Finding the thickness of a film with (100) faces that gives NiSi (Pnma) the wanted mean nearest-neighbour distance

We want to find the thickness of a film with (100) faces at which NiSi (Pnma) has a mean nearest-neighbour distance of 2.301 Å, give or take 0.001 Å. To find it, we run SevenNet-0 in SevenNet. We can only run the calculation at a fixed set of settings, namely 5.2, 7.8, 10.4 and 13 Å.

We start at 13 Å and get 2.297 Å. So the opening run was at the edge of the range, and it gave too low a value. There is no room to go further out, which means every remaining candidate is on one side. We take 10.4 Å next and get 2.301 Å. That is within the tolerance, so the search ends here, after two runs.